Identifying crystals that contain gold with a target Young's modulus

This study searches 10 crystals that contain gold for a Young's modulus of 134 GPa within 2 GPa. Each candidate is evaluated in turn with EAM as implemented in LAMMPS. Previously computed values of the mean nearest-neighbour distance are collected for all candidates in the following table.

\begin{tabular}{lr}
\hline
candidate & mean nearest-neighbour distance (Å) \\
\hline
Ni7Au (P4/mmm) & 2.51 \\
AgAuPd2 (C2/m) & 2.79 \\
CuAu2Pt3 (C2/m) & 2.70 \\
FeNi4Au2 (R-3m) & 2.56 \\
Au6Pt6W3Mo (I4mm) & 2.81 \\
Ni3Au (Cu3Au type) & 2.60 \\
Au3Pd2 (C2/m) & 2.82 \\
AlAu3 (Cu3Au type) & 2.88 \\
Au3Pt3WMo (I4mm) & 2.80 \\
Fe2Co3Au3 (P-4m2) & 2.62 \\
\hline
\end{tabular}

The choice of candidates is guided by the observation, from earlier results for crystals that contain gold, that a larger mean nearest-neighbour distance tends to coincide with a lower Young's modulus. Au3Pt3WMo is calculated first and gives 85 GPa. The result is below the target, so Ni3Au, with a smaller mean nearest-neighbour distance of 2.60 Å, is calculated next and gives 134 GPa. As this matches the target within the tolerance, the crystal sought has been found and the search terminates.